# Screening crystals of space group I-4 for a target transverse speed of sound

Among 11 crystals of space group I-4, which one has a transverse speed of sound equal to 2.61 km/s, to within 0.10 km/s? We answer this by calculating the transverse speed of sound of candidates in turn, using PBEsol in VASP.

We begin with the mean nearest-neighbour distance of each candidate, known from previous calculations and set out below.

```
candidate    mean nearest-neighbour distance (Å)
Si4GeC5                                   1.8945
GaCuHg2Te4                                2.6252
MgCdSi2P4                                 2.3230
LiGeBS4                                   2.0363
InPS4                                     2.1239
Mg2SiGeAs4                                2.4336
LiCdAgSiSe4                               2.4029
AlInHgSe4                                 2.4738
Si9Ge                                     2.3572
Si9Sn                                     2.3747
InTlAg2S4                                 2.4972
```

Previous results for crystals of space group I-4 suggest that a larger mean nearest-neighbour distance generally accompanies a lower transverse speed of sound. The choice of candidate is guided by this. We begin with GaCuHg2Te4, and its transverse speed of sound is found to be 1.63 km/s. The result is below the target. The next candidate should have a smaller mean nearest-neighbour distance, and InTlAg2S4, at 2.4972 Å, gives 1.64 km/s. Too low, so a smaller mean nearest-neighbour distance is wanted. We take Si9Ge (2.3572 Å), which yields 4.78 km/s. The straight line through the last pair of results reaches the target at a mean nearest-neighbour distance of about 2.4540 Å. We therefore take AlInHgSe4, whose mean nearest-neighbour distance is 2.4738 Å, and find 1.69 km/s. A linear estimate from the last two results points to a mean nearest-neighbour distance of roughly 2.4391 Å. Among those not yet tried, Mg2SiGeAs4 lies nearest with 2.4336 Å, and we obtain 2.58 km/s. This is the crystal that meets the target of 2.61 km/s, and we stop after five runs.